Using PBEsol+D3(BJ) in PySCF 2.15.1, we will search for the number of layers at which the minimum direct gap of In2SeS (P3m1) comes to 1.10 eV, allowing a deviation of 0.05 eV. Before these calculations, the crystal structures had been relaxed with PBE+D3(BJ). In this tutorial, the only settings we can run are 1, 2, 3 and 4 layers.

Our first try is at 3 layers, and it gives 0.87 eV.

Too low so far. One run is not enough to tell the direction, so the next calculation is at 2 layers, giving 1.13 eV.

Since this lies within the tolerance, no further runs are needed.